Search over strain along [0001] under uniaxial stress for a target mean nearest-neighbour distance in TaNb2C3 (R32)

At what strain along [0001] under uniaxial stress does the mean nearest-neighbour distance of TaNb2C3 (R32) come to 2.274 Å, within 0.001 Å? To answer this, we ran calculations with PET-MAD-S 1.6 in UPET at a sequence of settings. Our runs are restricted to -1.5, 0, +1.5 and +3 %, which means any answer must come from among these points.

The search opened with a run at 0 %, which gave 2.265 Å. The value obtained so far was too low, and since stretching a crystal usually moves its atoms apart, the search moved to +3 %, which gave 2.280 Å. Following a straight line through the previous two results, we expected to meet the target at about +1.8 %. The closest available setting, +1.5 %, gave 2.274 Å. Since this is within the tolerance, the search was complete.